This part of the data set looks for a crystal among 10 crystals of space group R3m whose maximum zone-centre phonon frequency without LO shift is 162 cm⁻¹, to within 20 cm⁻¹. Candidates are calculated one after the other with MACE-MPA-0 in MACE.

Earlier calculations give the mean nearest-neighbour distance of each candidate, and these values are listed in the following table.

\begin{tabular}{lr}
\hline
candidate & mean nearest-neighbour distance (Å) \\
\hline
YSc3AlN5 & 2.24 \\
Ga2CO & 1.97 \\
WGeC2 & 1.98 \\
Zn3Cu2O5 & 1.99 \\
Co3Ag3Sn2 & 2.62 \\
CoCu2Ag3Sn2 & 2.74 \\
Si3Ge5C2 & 2.16 \\
SrHfO2 & 2.14 \\
B5As2P2N & 1.88 \\
Y2Ni3SbCl & 2.56 \\
\hline
\end{tabular}

For crystals of space group R3m, earlier results show that the mean nearest-neighbour distance and the maximum zone-centre phonon frequency without LO shift mostly move in opposite directions, with a larger mean nearest-neighbour distance usually meaning a lower maximum zone-centre phonon frequency without LO shift. This pattern guided which candidates were tried. For Zn3Cu2O5, the first crystal tried, the result is 502 cm⁻¹. To bring the value down, the search turns to Y2Ni3SbCl, which has a larger mean nearest-neighbour distance of 2.56 Å. Its result is 231 cm⁻¹. From a straight line through the previous two points, the target should correspond to a mean nearest-neighbour distance of about 2.71 Å. The candidate nearest to this is CoCu2Ag3Sn2, with 2.74 Å, which gives 168 cm⁻¹. With this the search ended, since this crystal meets the target of 162 cm⁻¹, after three runs in total.